The biaxial strain in the (0001) plane giving a band gap of 5.283 eV ± 0.040 eV for AlN (wurtzite) is sought. Runs are made with r2SCAN+D4 in VASP 6.6.1. No settings other than -1.2, 0, +1.2 and +2.4 % can be run.

Starting at 0 %, a value of 5.009 eV is found.

Below target. To learn the direction, +2.4 % is tried next: 4.489 eV.

The linear estimate is about -1.3 %. Nearest setting: -1.2 %. Result: 5.271 eV.

The result lies within the tolerance of the target, so the search was ended after three runs.